Step by step: screening crystals of space group P-6m2 for their elastic constant C11

Here we search 10 crystals of space group P-6m2 for one with an elastic constant C11 of 77.1 GPa, with a tolerance of 10.0 GPa. Each step is a SevenNet-0 calculation in SevenNet for a single candidate.

Here is the volume per atom for each candidate, as found in earlier calculations.

| candidate | volume per atom (Å³) |
|---|---|
| ZrHfN2 | 12.0 |
| AlGaIn2Se6 | 25.4 |
| Ta2W3C5 | 11.1 |
| MnCo3 | 10.4 |
| Ca2ZnO3 | 15.1 |
| Co3Cu | 11.1 |
| Sc2AlGaO6 | 11.0 |
| YFePt4 | 17.8 |
| Gd2GaAu2P | 21.5 |
| Sc4ZnPb | 22.6 |

When we look at earlier results for crystals of space group P-6m2, a larger volume per atom tends to go with a lower elastic constant C11. That gives us a sensible way to choose.

Starting with ZrHfN2, we get an elastic constant C11 of 382.1 GPa. Too high. The next candidate should have a larger volume per atom, so we take AlGaIn2Se6, at 25.4 Å³, and get 63.1 GPa. Since the value falls short, we look for a smaller volume per atom. Gd2GaAu2P has 21.5 Å³, and its result is 164.6 GPa. We are above the target, so we go to Sc4ZnPb, whose volume per atom of 22.6 Å³ is larger. This gives 63.6 GPa. The search is now finished, and it has not found the crystal we were after. From the rule behind the search and the values computed so far, the volume per atom should fall between 21.5 Å³ and 22.6 Å³. Checking the remaining candidates shows that none of them is in this range. The nearest result came from Sc4ZnPb, at 63.6 GPa.